# SiO2 (C222_1): the strain along [100] under uniaxial stress required for a prescribed transverse strain

To determine at which strain along [100] under uniaxial stress the transverse strain of SiO2 (C222_1) comes to -0.066 % (within 0.010 %), we performed a series of MACE-MPA-0 calculations with MACE 0.3.16. Runs can be carried out only at -1, -0.5, +0.5 and +1 %, with no intermediate settings.

At -1 %, the initial run returns -0.121 %. With the first run placed at one end of the range of settings and its result too low, all remaining candidates lie on a single side. Among them, +0.5 % comes next, and it gives 0.067 %.

The linear estimate based on the last two runs is about -0.56 %, and the closest setting that can be used, -0.5 %, gives -0.069 %. With this result inside the tolerance, the search stops, having taken three runs in total.